Here there are 14 crystals that contain calcium, and the goal is the one whose formation energy comes to −2.367 eV/atom, within 0.100 eV/atom. Each candidate is calculated separately with revTPSS, using VASP. Each candidate's volume per atom is already known from earlier calculations, and the table below lists them:

```
candidate   structure  volume per atom (Å³)
Ca2PBr          P-6m2                 31.79
CaMoPb2O6       Fm-3m                 14.34
Ba2CaMoO6       Fm-3m                 14.90
Ca2Bi          I4/mmm                 32.98
CaSn2Pb        P4/mmm                 27.07
CaCl2        fluorite                 25.35
SrCaO2         P4/nmm                 15.77
Ca2TaAlO6      P4/mmm                 11.72
CaF2         fluorite                 13.67
SrCaO2         P4/mmm                 15.78
Ca3Ga           Fm-3m                 30.04
CaBr2        fluorite                 30.44
Ca2ZrTiO6      P4/mmm                 12.93
CaSn3      Cu3Au type                 25.79
```

What guides the choice is a trend in earlier results for crystals that contain calcium: where the volume per atom is larger, the formation energy is mostly higher too. We start with Ca2Bi, and its formation energy comes out as −0.811 eV/atom. The result is too high, so a crystal with a smaller volume per atom comes next: CaCl2, with a volume per atom of 25.35 Å³. It gives −2.437 eV/atom. That settles it: this crystal is the one we were looking for.